Among 9 films with (0001) faces that contain aluminium we look for a crystal whose surface energy is 1.117 J/m² to within 0.040 J/m². Each candidate is calculated separately with PET-MAD-S 1.6, using UPET 0.3.1. Earlier calculations have already determined the mean nearest-neighbour distance of each candidate. These values are listed here.

| candidate | crystal structure | film | mean nearest-neighbour distance (Å) |
|---|---|---|---|
| AlInTe3(0001) | R-3 | 19.5 Å | 2.82 |
| Al(0001) | hcp | 7.0 Å | 2.82 |
| LaAl3(0001) | P6_3/mmc | 9.2 Å | 2.85 |
| Al2Cu(0001) | CdI2 type | 18.7 Å | 2.58 |
| LuAl3(0001) | P6_3/mmc | 9.2 Å | 2.81 |
| AlCoW(0001) | P3_112 | 10.7 Å | 2.51 |
| AlMoSi(0001) | P3_212 | 4.4 Å | 2.54 |
| Ti4Al3(0001) | P6_3/m | 11.2 Å | 2.73 |
| YAl3(0001) | P6_3/mmc | 9.1 Å | 2.82 |

For films with (0001) faces that contain aluminium, earlier results suggest that a larger mean nearest-neighbour distance usually comes with a lower surface energy, so the choice follows that trend. We start with AlCoW(0001), which gives 1.977 J/m². Since the value exceeds the target, we turn to a crystal with a larger mean nearest-neighbour distance, Ti4Al3(0001) (2.73 Å). Its result is 1.813 J/m². The result is above the target. The next candidate should have a larger mean nearest-neighbour distance, and LaAl3(0001) (mean nearest-neighbour distance 2.85 Å) gives 1.130 J/m². Since this value is within the tolerance of the target, the crystal is the one sought, found after three runs.